At which biaxial strain in the (100) plane does HfSiO4 (Cmmm) attain a band gap of 1.570 eV (tolerance 0.009 eV)? This is addressed with PBEsol calculations performed in PySCF 2.15.1. Geometries were taken from a preceding PBE relaxation. Calculations are available only at the following settings: -2.4, -1.2, 0, +1.2 and +2.4 %.

Starting at 0 %, the calculation returns 1.623 eV. Too high. To determine the trend, a second run is made at +2.4 %, yielding 1.701 eV.

From a straight line through the last two runs, the target lies at about −1.6 %. The run at −1.2 %, the closest available setting, gives 1.574 eV. This lies within the tolerance, and the search ends.